Tuning the band gap of ZnCd4S5 (Cm) by share of S replaced by Se

The question is which share of S replaced by Se brings the band gap of ZnCd4S5 (Cm) to 0.678 eV, within 0.030 eV. Each run uses PBEsol in GPAW 26.7.0. The search is limited to runs at 0, 20, 60, 80 and 100 %.

At 100 %, the result is 0.564 eV.

The first run sat at the edge of the settings and fell short. Only one side is left to try. 80 % comes next and yields 0.596 eV.

A straight line through the last two runs reaches the target at about 29 %. The nearest available setting, 20 %, gives 0.920 eV.

On a straight line through the last two points, the target lies at about 65 %. A run at the nearest setting, 60 %, gives 0.678 eV.

That is close enough to 0.678 eV, within tolerance, so no further run is made.